# Searching crystals of space group I-4m2 for a given minimum direct gap

This entry searches 10 crystals of space group I-4m2 for one with a minimum direct gap of 3.81 eV, within 0.20 eV. Each candidate is calculated in turn with PBEsol in SIESTA 5.4.2.

The table below lists the formation energy of each candidate, taken from earlier calculations.

| candidate | formation energy (eV/atom) |
|---|---|
| Al2GaAsP2 | −0.46 |
| KAlF4 | −3.28 |
| NaLiZnS2 | −1.05 |
| KGaF4 | −2.71 |
| ScAlIn2N4 | −0.86 |
| ZnPb4Se5 | −0.33 |
| KInF4 | −2.54 |
| LiLaNb2O7 | −2.97 |
| ScTaSi2O8 | −3.06 |
| GaB2P3 | −0.26 |

As a guide, earlier results show that crystals of space group I-4m2 with a higher formation energy mostly have a smaller minimum direct gap. First up is KGaF4, with a result of 5.05 eV. To bring the value down, a crystal with a higher formation energy is needed. KInF4, with a formation energy of −2.54 eV/atom, gives 3.77 eV. The result falls within the tolerance, so this crystal is the answer and no more candidates need checking.